**A target minimum direct gap among crystals that contain nickel**

Task: among 8 crystals that contain nickel, find one whose minimum direct gap is 3.419 eV, within 0.100 eV. The minimum direct gap comes from LAK calculations in VASP, done one at a time. Before these calculations, the structures had been relaxed with PBEsol. The mean atomic mass is already known for every candidate:

```
candidate	structure	mean atomic mass (u)
NiCO3	R-3c	23.7
ZrNiSn	half-Heusler	89.5
Y2Ni2BiSb	R3m	104.3
Cs4NiPdBi4	C2/m	153.3
NiF2	rutile	32.2
Rb2Ni3S4	Fmmm	52.8
Cs4NiPdAs4	C2/m	99.6
Cs4NiPdSb4	C2/m	118.4
```

In crystals that contain nickel, as earlier results show, the minimum direct gap mostly falls as the mean atomic mass rises: a higher mean atomic mass goes with a smaller minimum direct gap. This guides the search. First comes Cs4NiPdBi4, with a minimum direct gap of 0.541 eV. The value lies below the target, so the next candidate needs a lower mean atomic mass. NiF2, with 32.2 u, gives 3.461 eV. This is the crystal the search was aiming for.